Finding the biaxial strain in the (10-10) plane that gives Nb2AlC (P6_3/mmc) a target electron mean free path at 300 K

The task is to find the biaxial strain in the (10-10) plane that puts the electron mean free path at 300 K of Nb2AlC (P6_3/mmc) at 9.7 nm, with a tolerance of 0.1 nm. We calculate with PBEsol, using the unnamed code. The available settings are -4.5, -3, -1.5 and 0 %. There are no runs at any other setting.

The first calculation, at −3 %, yields 9.9 nm.
That is too high, and one run does not tell us which way to go. So a second run at 0 %: it gives 8.9 nm.
Since the target lies between the values at −3 % and 0 %, we pick −1.5 % from that range. Result: 9.7 nm.
That is within the tolerance, so the search stops here.